This memo describes a search for the pressure at which Al2Fe4Co (R-3m) has a lattice parameter a of 3.880 Å, within 0.002 Å. Each run is a calculation with LDA in Quantum ESPRESSO. Runs are possible at 0, 2, 4 and 6 GPa and at no other setting.

The search begins at 0 GPa. The result is 3.912 Å. The value so far is too high. Since pressure usually shortens the lattice parameters, the next run moves to 2 GPa, which gives 3.901 Å.

From the last two runs, a linear estimate places the target near 5.8 GPa. The run at 6 GPa, the nearest available setting, gives 3.880 Å. That result is close enough to 3.880 Å, and the search stops.

For reference, all runs are collected in the following table in the order they were made.

| pressure (GPa) | a (Å) |
|---|---|
| 0 | 3.912 |
| 2 | 3.901 |
| 6 | 3.880 |